The question is at which biaxial strain in the (001) plane the Fermi velocity of Pd2Si (antifluorite) reaches 6.725 ×10⁵ m/s, within 0.060 ×10⁵ m/s. I answered it with PBEsol calculations in Quantum ESPRESSO. For this I'm restricted to runs at 0, +0.5, +1 and +1.5 %.

First I tried 0 %. That gives 5.506 ×10⁵ m/s.
A run at one limit of the range gave a value that is too low. The search can only move inward from there. Next comes +0.5 %, with a result of 5.935 ×10⁵ m/s.
Linearly, the last two runs point to about +1.42 %. I used +1.5 %, the nearest available setting, which comes out at 6.754 ×10⁵ m/s.
That meets the target within the tolerance, after three runs.

I've put every run from above into the table below, in chronological order.

| strain (%) | mean Fermi velocity (×10⁵ m/s) |
|---|---|
| 0 | 5.506 |
| 0.5 | 5.935 |
| 1.5 | 6.754 |